The biaxial strain in the (10-10) plane at which the density of AlGa3O6 (R3) reaches 5.85 g/cm³, within 0.01 g/cm³, was determined by calculations with PBEsol in VASP 6.6.1. Calculations are restricted to the settings -1.6, -0.8, 0, +0.8 and +1.6 %, and no others can be run.

The search was started at -1.6 %, where 5.96 g/cm³ was obtained.
So far the value is too high. The next setting, -0.8 %, was picked on the side indicated by the fact that stretching a crystal usually lowers its density, and it gave 5.91 g/cm³.
A straight line through the last two results gives about +0.16 % for the target. The nearest available setting is 0 %, which gave 5.85 g/cm³.
This lies within the tolerance, and the search was stopped after three runs.